The question was at which biaxial strain in the (001) plane the density of states near the Fermi level of WMo3N2 (Imm2) reached 0.62 states/eV per atom, within 0.01 states/eV per atom. It was answered with PBE calculations in SIESTA. Runs were available for -1.5, 0, +1.5 and +3 %, and only for these.

The first run, at -1.5 %, gave 0.52 states/eV per atom.
The first run used a setting at one end of the range and gave a value that was too low. The search therefore moved to the only side left and tried +1.5 %, which gave 0.62 states/eV per atom.
This result, 0.62 states/eV per atom at +1.5 %, met the target, and the search stopped after two runs.